How to find the strain along [010] under uniaxial stress that gives LaCuS2 (P2_1/c) a wanted volume per atom

Our question is simple to state: what strain along [010] under uniaxial stress brings the volume per atom of LaCuS2 (P2_1/c) to 21.276 Å³, to within 0.010 Å³? Calculations with PBE in SIESTA 5.4.2 will tell us. Runs are available at -2, -1, 0, +1 and +2 % and at no other settings.

A first calculation at 0 % yields 21.126 Å³. The value so far is too low. We know that stretching a crystal usually gives it more volume, so the next setting to try is +1 %. It gives 21.203 Å³. A linear estimate from the last two runs points to about +1.9 %. The nearest setting available is +2 %, and there the result is 21.273 Å³. This is within the tolerance of the target, so the search ends here after three runs.